**Target minimum direct gap among crystals that contain aluminium**

Candidates are taken from 12 crystals that contain aluminium and calculated one by one with VASP at the G0W0@PBE level, until one has a minimum direct gap within 0.200 eV of 3.431 eV. The calculations use structures previously relaxed with PBEsol.

Each candidate is listed with its known mean atomic mass.

| candidate | structure | mean atomic mass (u) |
|---|---|---|
| Al2GaAsP2 | Imm2 | 43.43 |
| AlBN2 | Cm | 16.45 |
| ScAlO3 | P3m1 | 23.99 |
| LaAlAsP | P3m1 | 67.95 |
| GaAl3As4 | P-4m2 | 56.29 |
| Al2O3 | Cmc2_1 | 20.39 |
| Al3GaSb2As2 | P-4m2 | 68.00 |
| GaAlAs2 | Pmn2_1 | 61.64 |
| YAl2GaN4 | P-42m | 33.58 |
| NbAlO4 | P2/c | 30.65 |
| SrAlS2F | P4/mmm | 39.54 |
| Al4Sb3As | P3m1 | 68.52 |

Earlier results for crystals that contain aluminium show that those with a higher mean atomic mass mostly have a smaller minimum direct gap. This guides the choice of candidates.

GaAlAs2 is calculated first. Result: 1.673 eV. Below target. A candidate with a lower mean atomic mass is taken: Al2GaAsP2, mean atomic mass = 43.43 u, giving 2.365 eV. The value is too low. YAl2GaN4, whose mean atomic mass is lower at 33.58 u, is calculated next and gives 3.714 eV. Linear estimate from the last two results: mean atomic mass ≈ 35.65 u. Nearest remaining candidate: SrAlS2F (39.54 u), result 2.452 eV. No untried candidate has a mean atomic mass in the interval from 33.58 u to 39.54 u, which is where the results so far and the search rule place the wanted crystal. The search therefore ended without finding it. The closest result was 3.714 eV, obtained for YAl2GaN4.